**Search over share of F replaced by Cl for a chosen density of EuF2 (fluorite)**

I looked for the share of F replaced by Cl that gives EuF2 (fluorite) a density of 4.893 g/cm³, allowing 0.080 g/cm³ either way. The calculations use PBEsol in VASP. The available runs cover 0, 12.5, 62.5, 75 and 100 % and nothing in between.

Starting at 12.5 %, I obtain 6.248 g/cm³. The value is too high. With a single run I cannot tell the direction, so I make a second run at 75 %, which gives 4.910 g/cm³. This lies close enough to the target of 4.893 g/cm³, and I stopped after two runs.